# Working out the biaxial strain in the (001) plane needed for a given volume per atom in LaSb (rock salt)

The question was at which biaxial strain in the (001) plane the volume per atom of LaSb (rock salt) would reach 33.23 Å³, within 0.09 Å³, and we answered it with PET-OMat-S calculations in UPET 0.3.1. Only the settings -3, -2, -1 and 0 % are admissible for the calculations.

We started at 0 % and got 35.11 Å³. Since stretching a crystal usually gives it more volume, and our value was too high, we went to −2 % next. It came out at 33.89 Å³. The linear estimate from the last two runs put the target at about −3.1 %, so we went to −3 %, the nearest available setting. That gave 33.29 Å³. That landed within the tolerance, which ended the search.